# A search of crystals of space group P4/mmm for a given mean nearest-neighbour distance

Goal: a mean nearest-neighbour distance of 2.03 Å, within 0.04 Å, among 12 crystals of space group P4/mmm. Candidates are run singly with PBEsol in VASP 6.6.1. The candidates, with their known mean atomic mass:

| candidate | mean atomic mass (u) |
|---|---|
| Ti3CrN4 | 31.45 |
| In2Ir | 140.62 |
| La2VAlO6 | 45.17 |
| Mn3Al5Ag2 | 51.55 |
| Cs2AgBiBr6 | 106.21 |
| TaCo2Ir | 122.76 |
| CsCd4P3 | 84.43 |
| NbSF2 | 40.74 |
| Al3NiRh2 | 57.58 |
| InHF2 | 38.46 |
| Y2GaAg | 88.85 |
| Ti2AlRu | 55.95 |

For crystals of space group P4/mmm, earlier results link a higher mean atomic mass to a larger mean nearest-neighbour distance in most cases. This trend guides which candidate comes next.

The first candidate is Al3NiRh2, with a mean nearest-neighbour distance of 2.53 Å.

The result is above target. Next is Ti3CrN4, with a lower mean atomic mass of 31.45 u, giving 2.05 Å.

This is close enough to 2.03 Å. The crystal sought has been found after two runs.